Using MACE-MPA-0 in MACE 0.3.16, I went through 8 crystals that contain cadmium one at a time to find one with a formation energy of −1.25 eV/atom, allowing 0.04 eV/atom.

The mean nearest-neighbour distance of each candidate was already known from earlier calculations:

\begin{tabular}{lrr}
\hline
candidate & structure & mean nearest-neighbour distance (Å) \\
\hline
Zn2CdO3 & I4/mmm & 2.13 \\
CdCuSeSO8 & Cm & 1.67 \\
Cd4SO3 & Pm-3m & 2.48 \\
Mg2ZnCdO4 & C2 & 2.12 \\
CdCu2SnTe4 & I-42m & 2.67 \\
Cd3HgSe4 & R-3m & 2.88 \\
Mg3Cd & P6\_3/mmc & 3.12 \\
Zn4Cd2Te3S3 & Cm & 2.49 \\
\hline
\end{tabular}

For crystals that contain cadmium, a larger mean nearest-neighbour distance had mostly gone with a higher formation energy in earlier results. I chose candidates with that in mind.

I started with CdCu2SnTe4, which gave −0.25 eV/atom. Since the value was too high, I went for Mg2ZnCdO4, with a smaller mean nearest-neighbour distance of 2.12 Å. It came out at −2.02 eV/atom. A linear estimate from the previous two results put the target at a mean nearest-neighbour distance near 2.36 Å. Next was Cd4SO3, whose mean nearest-neighbour distance of 2.48 Å was the closest left, and it came out at −0.88 eV/atom. That was too high, so I took a crystal with a smaller mean nearest-neighbour distance next: Zn2CdO3, with a mean nearest-neighbour distance of 2.13 Å. It gave −1.27 eV/atom. With this crystal inside the tolerance, the search was complete after four runs.